This search goes through 13 crystals of space group P4/nmm one at a time, calculating the entropy at 298 K with PET-OMAD-S in UPET 0.3.1, until one reaches 38.12 J/(K·mol of atoms) within 0.90 J/(K·mol of atoms).

Previous calculations provide the mean nearest-neighbour distance for every candidate, listed below.

\begin{tabular}{lr}
\hline
candidate & mean nearest-neighbour distance (Å) \\
\hline
LaAgSb2 & 3.025 \\
TaMo & 2.741 \\
SrBrF & 2.724 \\
ScCuAs2 & 2.597 \\
LiBeSb & 2.620 \\
ZrAg & 2.874 \\
ZrSiSe & 2.671 \\
TaWN & 2.183 \\
Cu2As & 2.449 \\
BaICl & 3.237 \\
ZrSiO & 2.229 \\
HfSiS & 2.576 \\
ZrSiS & 2.586 \\
\hline
\end{tabular}

For crystals of space group P4/nmm, earlier results show that a larger mean nearest-neighbour distance mostly goes with a higher entropy at 298 K. The choice of candidate follows this. First up is ZrSiS: its entropy at 298 K comes out at 23.24 J/(K·mol of atoms). The value is too low, so the next candidate, BaICl, has a larger mean nearest-neighbour distance (3.237 Å). It yields 48.23 J/(K·mol of atoms). A linear estimate from the last two points suggests a mean nearest-neighbour distance near 2.974 Å. The closest remaining candidate is LaAgSb2, at 3.025 Å, giving 46.57 J/(K·mol of atoms). Above the target, hence a smaller mean nearest-neighbour distance: TaMo, with 2.741 Å, gives 33.09 J/(K·mol of atoms). Linearly, the target should lie at a mean nearest-neighbour distance of about 2.847 Å. The nearest remaining crystal is ZrAg (2.874 Å), which gives 37.73 J/(K·mol of atoms). So this is the one, and the search is complete after five runs.